Finding the biaxial strain in the (001) plane that gives a target density for TiNbV2Si8 (Pmm2)

Calculations with PBE in VASP were used to find the biaxial strain in the (001) plane at which the density of TiNbV2Si8 (Pmm2) is 4.648 g/cm³, within 0.010 g/cm³. There are no runs outside -2, -1, 0, +1 and +2 %, so intermediate settings cannot be checked.

The initial calculation at +2 % gives 4.549 g/cm³.

The last value is too low, and stretching a crystal usually lowers its density. The next setting is therefore 0 %, with a result of 4.642 g/cm³.

This meets the target within the tolerance. Total: two runs.